### Selecting crystals of space group R-3m that contain nitrogen by minimum direct gap

Among 10 crystals of space group R-3m that contain nitrogen, one with a minimum direct gap of 1.95 eV within 0.09 eV is sought. AM05 calculations in Elk treat one candidate at a time. Before these calculations, all structures had been relaxed with PBEsol.

Candidates listed with their known mean atomic mass:

| candidate | mean atomic mass (u) |
|---|---|
| ScInN2 | 46.95 |
| ScGaN2 | 35.67 |
| YInN2 | 57.94 |
| MgSnN2 | 42.76 |
| ScAlN2 | 24.99 |
| MgPbN2 | 64.88 |
| MgGeN2 | 31.24 |
| GaInN2 | 53.14 |
| MgZrN2 | 35.89 |
| GaAlN2 | 31.18 |

Among crystals of space group R-3m that contain nitrogen, a higher mean atomic mass has mostly gone with a smaller minimum direct gap in earlier results. The choice of the next candidate relies on this, within crystals of space group R-3m that contain nitrogen only.

Starting with GaAlN2, the calculated minimum direct gap is 2.83 eV.

The next candidate, MgSnN2, has a higher mean atomic mass of 42.76 u and gives 2.15 eV.

By linear estimate from the last two results, the target lies near a mean atomic mass of 46.17 u. The closest remaining candidate, ScInN2 at 46.95 u, gives 2.57 eV.

Contrary to the rule of thumb, ScInN2 moves the result away from the target, which shows that the mean atomic mass is not the only factor. The search continues. The next candidate, YInN2, has a higher mean atomic mass of 57.94 u and gives 1.95 eV.

With this result the crystal meets the target of 1.95 eV, after four runs in all.